The question here is which of 8 films that contain antimony has a surface energy of 0.94 J/m², to within 0.03 J/m². I calculated the surface energy of the candidates one after another with AM05, using SIESTA.

The mean nearest-neighbour distance of every candidate is known from earlier calculations and is given in the following table.

| candidate | crystal structure | film | mean nearest-neighbour distance (Å) |
|---|---|---|---|
| SbAs(11-20) | R3m | 6.1 Å | 2.61 |
| Cs5Sr2Sb3(100) | I4/mmm | 11.7 Å | 3.58 |
| GaIn2Sb3(11-20) | P3m1 | 9.0 Å | 2.75 |
| ZnSnSb2(110) | I-42d | 6.6 Å | 2.70 |
| InCu2Sb(11-20) | P-6m2 | 10.5 Å | 2.58 |
| Ca2SbBr(11-20) | P-6m2 | 7.9 Å | 3.00 |
| InNi2Sb(100) | Pmn2_1 | 3.8 Å | 2.49 |
| PdBiSb(001) | P-1 | 12.6 Å | 2.77 |

Earlier results for films that contain antimony show that those with a larger mean nearest-neighbour distance mostly have a lower surface energy. I used this trend to guide the choice of candidates. The first candidate was PdBiSb(001), for which I obtained a surface energy of 0.43 J/m². That is too low. Moving to a smaller mean nearest-neighbour distance, I calculated InNi2Sb(100), whose mean nearest-neighbour distance is 2.49 Å, and found 1.19 J/m². A linear estimate from the last two results places the target near a mean nearest-neighbour distance of 2.58 Å. The nearest remaining candidate is InCu2Sb(11-20), with 2.58 Å, which gave 1.01 J/m². A straight line through the last two results puts the target at a mean nearest-neighbour distance of about 2.62 Å. Of the remaining candidates, SbAs(11-20) comes closest, at 2.61 Å, and it gave 0.50 J/m². After four runs, the search ends without a match. The results so far, together with the rule that guided the search, place the wanted crystal at a mean nearest-neighbour distance between 2.58 Å and 2.61 Å, yet none of the untried candidates falls in that interval. The closest value I obtained was 1.01 J/m², for InCu2Sb(11-20).